I search for the biaxial strain in the (0001) plane that gives Mo4TeSe3S4 (P3m1) a mean nearest-neighbour distance of 2.477 Å (tolerance 0.001 Å), calculating with PBE+D3(BJ) in GPAW. I can only run the calculations at 0, +0.75, +1.5 and +2.25 %.

Run 1, at 0 %, gives 2.461 Å. The value so far is too low. Since stretching a crystal usually moves its atoms apart, I moved to +0.75 %, which gives 2.467 Å. The linear estimate from the last two runs is about +2.00 %. Nearest setting available: +2.25 %. Result: 2.477 Å. Close enough to 2.477 Å. I stop the search after three runs.